The aim is the pressure at which Co3NiSi8 (R-3m) has a volume per atom of 12.223 Å³, within 0.060 Å³. Runs with PBE in CP2K 2026.2 are used to find it. Runs are available only at 0, 5, 10 and 20 GPa.

The first run, at 0 GPa, gives 12.917 Å³.

It is known that pressure lowers the volume per atom. The value so far being too high, 10 GPa was chosen next and gave 12.263 Å³. This is within the tolerance. The search ends after two runs.